# The density of crystals that contain tantalum: a targeted search

The question addressed here is which of 11 crystals that contain tantalum has a density of 5.797 g/cm³, within 0.200 g/cm³. The density is calculated with MACE-MPA-0 in MACE, one candidate at a time. The table below lists the candidates together with their mean atomic masses, which are already known.

| candidate | structure | mean atomic mass (u) |
|---|---|---|
| Ta4FeTe4Se4 | F-43m | 123.53 |
| HfTa2C3 | Immm | 96.07 |
| TaP | P6_3/mmc | 105.96 |
| ScTaSi2O8 | I-4m2 | 34.17 |
| HfTiTa2O8 | Immm | 59.69 |
| Ta4Al7Co | Imm2 | 80.97 |
| HfTaNb2N4 | R-3m | 75.16 |
| TaIrO4 | Pmn2_1 | 72.86 |
| HfTaV2Si4 | Pmmm | 71.71 |
| TaNbO5 | Immm | 50.55 |
| TaInN2O | C2/m | 67.96 |

In earlier results for crystals that contain tantalum, the mean atomic mass and the density mostly rise together: a higher mean atomic mass goes with a higher density. This is used to select candidates.

The first candidate is HfTa2C3, whose density comes out as 13.832 g/cm³. The result lies above the target. Moving to a lower mean atomic mass, the next candidate is ScTaSi2O8, at 34.17 u, and it gives 5.276 g/cm³. As the value falls short of the target, the next candidate is chosen with a higher mean atomic mass. This is TaNbO5 (50.55 u), which yields 5.853 g/cm³. This identifies the crystal sought, after three runs.